Searching crystals of space group P-3m1 for a chosen band gap

Which of 12 crystals of space group P-3m1 has a band gap of 2.01 eV, within 0.20 eV? We calculate the band gap for one candidate at a time, with HSE06 in VASP 6.6.1. The crystal structures were relaxed beforehand with PBEsol. We start from the mean atomic mass, which is known for all candidates:

\begin{tabular}{lr}
\hline
candidate & mean atomic mass (u) \\
\hline
SrMg2Bi2 & 111 \\
ScAlN2 & 25 \\
ScAl2InO6 & 31 \\
In2O3 & 56 \\
YbLaAl2O6 & 46 \\
Zr2HfO6 & 51 \\
Ga2InBiO6 & 56 \\
YbMg2Sb2 & 93 \\
SnPb2Te2S & 137 \\
Au2Ge2Te5 & 131 \\
CuAg2Br3 & 86 \\
NbPb2SbTe6 & 139 \\
\hline
\end{tabular}

We choose the next candidate with a rule from earlier results. For crystals of space group P-3m1, the band gap is mostly smaller when the mean atomic mass is higher.

Our first choice is NbPb2SbTe6. The calculated band gap is 0.00 eV.

The value is below the target. Next comes YbMg2Sb2, whose mean atomic mass is lower at 93 u. The result is 1.16 eV.

Too low. We need a lower mean atomic mass, so we take CuAg2Br3 (86 u). It gives 1.75 eV.

The result is too low. A crystal with a lower mean atomic mass should help. We choose In2O3, at 56 u, and get 2.14 eV.

So this is the crystal we were looking for.